For BaSrTi2O6 (Amm2), the task is to tune the pressure until the density is 5.82 g/cm³ to within 0.02 g/cm³. The calculations were done with PET-OMAD-S in UPET 0.3.1. We can only run at 0, 2, 4, 6 and 8 GPa, which means the closest match among those is the best we can report.

Starting at 0 GPa, the result is 5.64 g/cm³. The value so far is too low. Since pressure raises the density, the next setting to try is 2 GPa, which gave 5.73 g/cm³. A straight line through the last two runs hits the target at about 4.0 GPa. The nearest setting available is 4 GPa, which gives 5.81 g/cm³. This one is inside the tolerance, which ends the search.